### Share of Zn replaced by Mg needed for a given band gap in ZnO (rock salt)

Target for ZnO (rock salt): band gap of 2.219 eV, tolerance 0.200 eV. The setting varied is share of Zn replaced by Mg. Calculations use r2SCAN in the unnamed code. Runs are possible only at 0, 25, 50, 75 and 100 %.

Run 1: 75 %, result 3.050 eV. Too high, and the direction is not yet known. Second run at 25 %: 1.877 eV. A straight line through the last two runs reaches the target near 40 %. Nearest available setting 50 % gives 2.336 eV. This result is close enough to 2.219 eV, and the search ends.

The table gives all runs described here, in chronological order.

<table>
<tr><th>share replaced (%)</th><th>band gap (eV)</th></tr>
<tr><td>75</td><td>3.050</td></tr>
<tr><td>25</td><td>1.877</td></tr>
<tr><td>50</td><td>2.336</td></tr>
</table>